# Target mean nearest-neighbour distance of ScAl2GaO6 (R3): determination of the biaxial strain in the (0001) plane

At which biaxial strain in the (0001) plane does the mean nearest-neighbour distance of ScAl2GaO6 (R3) reach 1.935 Å, within 0.003 Å? Calculations with PBE in VASP 6.6.1 answer this. Runs can be performed at 0, +1.5, +3 and +4.5 % and at no other setting.

A first run at 0 % yields 1.917 Å.

With the value too low and given that stretching a crystal usually moves its atoms apart, the next run uses +3 %. It gives 1.954 Å.

A straight line through the last two runs reaches the target at about +1.5 %. The nearest available setting, +1.5 %, gives 1.935 Å.

The result is within the tolerance, so the search stops here, after three runs.